The target is a lattice thermal conductivity at 300 K of 5.9 W/(m K), within 0.7 W/(m K), and the candidates are 11 crystals that contain niobium. Calculations with PBEsol in VASP are run for one of them at a time.

The following table lists the Debye temperature for each candidate, taken from earlier calculations.

\begin{tabular}{lrr}
\hline
candidate & structure & elastic Debye temperature (K) \\
\hline
LiNbO2 & P6\_3/mmc & 679.13 \\
NbGaO4 & I-4m2 & 446.90 \\
NaNbSe2 & P6\_3/mmc & 333.74 \\
NbAlO4 & I-4m2 & 576.04 \\
NaNbS2 & P6\_3/mmc & 447.41 \\
Ca2Nb2O7 & C2/m & 382.67 \\
NbCu3Se4 & P-43m & 246.60 \\
NbFeSb & half-Heusler & 406.72 \\
LiNbO3 & R3c & 572.94 \\
Ba2Nb2O7 & C2/m & 234.01 \\
LiNbS2 & P6\_3/mmc & 499.01 \\
\hline
\end{tabular}

Among crystals that contain niobium, a higher Debye temperature has mostly gone with a higher lattice thermal conductivity at 300 K in earlier results. We use this to decide which candidate to try. The search begins with Ba2Nb2O7, whose lattice thermal conductivity at 300 K turns out to be 1.8 W/(m K). The result falls short of the target. Next comes NaNbSe2, with a higher Debye temperature of 333.74 K, and it gives 8.8 W/(m K). The straight line through the two most recent results meets the target at a Debye temperature near 292.42 K. So NbCu3Se4 is next, at 246.60 K, and it gives 6.1 W/(m K). The calculation for NbCu3Se4 gives 6.1 W/(m K), close enough to 5.9 W/(m K), and we stop after three runs.